## Determination of the pressure at which CuBiH4 (Cmmm) attains a specified density

The pressure at which the density of CuBiH4 (Cmmm) reaches 7.0 g/cm³, within 0.1 g/cm³, is sought. It is determined by calculations with rev-vdW-DF2 in VASP 6.6.1. The available settings are restricted to 0, 2, 4 and 8 GPa.

The initial run is carried out at 0 GPa and gives 6.8 g/cm³. A value that is too low has been obtained up to this point. Given that pressure raises the density, the next run is made at 4 GPa. The result is 7.2 g/cm³. On a straight line through the last two results the target lies near 2.0 GPa. This is approximated by 2 GPa, which gives 7.0 g/cm³. The result agrees with the target, 7.0 g/cm³, to within the tolerance. The search is therefore stopped.